### Target lattice parameter a for TaC (rock salt): a scan over pressure

The target is a lattice parameter a of 4.427 Å for TaC (rock salt), with a tolerance of 0.002 Å. The setting varied is the pressure. Each run uses PET-OMAD-S in UPET. Only the settings 0, 2.5, 5 and 7.5 GPa were available for the runs.

A first calculation at 5 GPa returns 4.417 Å.

The result so far is too low. It is known that pressure usually shortens the lattice parameters. The next run therefore uses 2.5 GPa. It gives 4.428 Å.

The result falls within the tolerance. In total, the search took two runs.

By interpolation, the setting for exactly 4.427 Å is about 2.73 GPa.